What we set out to find was the pressure that brought the phonon-limited electron mobility at 300 K of BeS (zinc blende) to 910.3 cm²/(V s) within 20.0 cm²/(V s), using PBEsol calculations in Quantum ESPRESSO. Mobilities combine HSE06 bands (VASP) with GGA electron–phonon couplings (Quantum ESPRESSO). Only the settings 0, 3, 6 and 9 GPa are admissible for the calculations.

We started at 0 GPa and got 565.8 cm²/(V s). That first run, at the outermost setting, gave a value that was too low. Nothing lay past it, so we went the other way to 6 GPa, and the result was 784.0 cm²/(V s). From the last two runs, a linear estimate gave about 9.5 GPa. We could not run exactly there, so we took 9 GPa and got 897.7 cm²/(V s). That fell inside the tolerance, and we were done after three runs.

The runs we described are gathered here in the order in which we carried them out.

<table>
<tr><th>pressure (GPa)</th><th>electron mobility at 300 K (cm²/(V s))</th></tr>
<tr><td>0</td><td>565.8</td></tr>
<tr><td>6</td><td>784.0</td></tr>
<tr><td>9</td><td>897.7</td></tr>
</table>